The task is to find, among 11 crystals of space group I-42d, a crystal whose band gap is 2.0 eV within 0.1 eV. I run PBE+D3(BJ) in GPAW for one candidate after another. Before these calculations, I relaxed the crystal structures with a different method, PBEsol. The following table gives the known mean atomic mass of every candidate.

<table>
<tr><th>candidate</th><th>mean atomic mass (u)</th></tr>
<tr><td>GaCuSe2</td><td>72.80</td></tr>
<tr><td>ZnGeAs2</td><td>71.96</td></tr>
<tr><td>MgCdTe2</td><td>97.98</td></tr>
<tr><td>AlCuTe2</td><td>86.43</td></tr>
<tr><td>Zn2GeO4</td><td>38.20</td></tr>
<tr><td>MgSiN2</td><td>20.10</td></tr>
<tr><td>ZnSnAs2</td><td>83.48</td></tr>
<tr><td>Ga2AsP</td><td>61.34</td></tr>
<tr><td>ZnBeO2</td><td>26.60</td></tr>
<tr><td>InCuSe2</td><td>84.08</td></tr>
<tr><td>ZnSiBi2</td><td>127.86</td></tr>
</table>

In earlier results for crystals of space group I-42d, the mean atomic mass and the band gap mostly move in opposite directions: a higher mean atomic mass usually means a smaller band gap. I let this guide the search.

The first candidate is GaCuSe2, and its band gap comes out as 0.2 eV. I need a higher value, so I go to a crystal with a lower mean atomic mass. For ZnBeO2, with 26.60 u, I get 2.8 eV. A straight line through the last two results puts the target at a mean atomic mass of about 40.82 u. Of the candidates left, Zn2GeO4 comes nearest (38.20 u), and it gives 2.0 eV. This is the crystal I was looking for, so the search ends after three runs.